Screening crystals that contain gallium for a given longitudinal speed of sound

This search runs through 12 crystals that contain gallium one at a time, calculating the longitudinal speed of sound with PET-OMAD-S in UPET, until one gives 8.8 km/s within 0.2 km/s. From earlier calculations, the mean nearest-neighbour distance is known for each candidate. The values are:

| candidate | mean nearest-neighbour distance (Å) |
|---|---|
| AlGaIn2Sb4 (P-42m) | 2.71 |
| Ga5InAs4P2 (Pm) | 2.42 |
| GaCd3N (Pm-3m) | 2.46 |
| Sc3GaIn2N6 (C2/m) | 2.20 |
| GaAg2BSeS3 (P1) | 2.14 |
| Sc2AlGaN4 (P2/m) | 2.12 |
| GaIn3As2P2 (Pm) | 2.49 |
| AlGaIn2Sb2As2 (Cm) | 2.57 |
| AlGaInSb3 (Imm2) | 2.69 |
| GaPt6Sb (P4/mmm) | 2.76 |
| AlGaCdTe4 (I-4) | 2.66 |
| Li2AlGaTe4 (I-4) | 2.65 |

Among crystals that contain gallium, a larger mean nearest-neighbour distance has mostly gone with a lower longitudinal speed of sound in earlier results. The search uses this as a guide. The first candidate is GaPt6Sb. Its longitudinal speed of sound comes out as 3.9 km/s. Since the value is below the target, the search moves to a smaller mean nearest-neighbour distance. Sc2AlGaN4, at 2.12 Å, yields 8.8 km/s. This crystal is the one sought, and the search stops after two runs.